Which biaxial strain in the (001) plane gives Zn3CdTe3S (Pm) a volume per atom of 29.154 Å³, within 0.050 Å³? Calculations with PBE, carried out in VASP, settle this. Calculations are available only at -1, 0, +1 and +2 %.

The first setting tried is −1 %. It gives 28.230 Å³. Because stretching a crystal usually gives it more volume, the search can respond to a value that is too low in a definite way. It continues with +1 %. That run gives 28.850 Å³. A linear estimate from the last two results points to about +2.0 %. The closest setting that can be used is +2 %. It yields 29.164 Å³. This lies within the tolerance of the target, and the search ends.